We search for the biaxial strain in the (100) plane at which the in-plane stress of ZrTiTe4 (P2/m) equals -0.94 GPa within 0.20 GPa, using rev-vdW-DF2 in VASP. Runs can only be done at -2.4, -1.2, +1.2 and +2.4 %. Nothing in between is available.

A first run at -2.4 % gives a value of -2.19 GPa. So far the result is too low. It is known that more stretching needs more tensile stress. This points to +1.2 % as the next setting, and it gives 1.00 GPa.

A straight line through the last two runs reaches the target at about -1.0 %. The nearest available setting is -1.2 %, which gives -1.06 GPa. The target of -0.94 GPa is met within the tolerance, and the search finishes after three runs.

Each run described in this section is given in the table, ordered by when it was made.

\begin{tabular}{lr}
\hline
strain (\%) & in-plane stress (GPa) \\
\hline
-2.4 & -2.19 \\
1.2 & 1.00 \\
-1.2 & -1.06 \\
\hline
\end{tabular}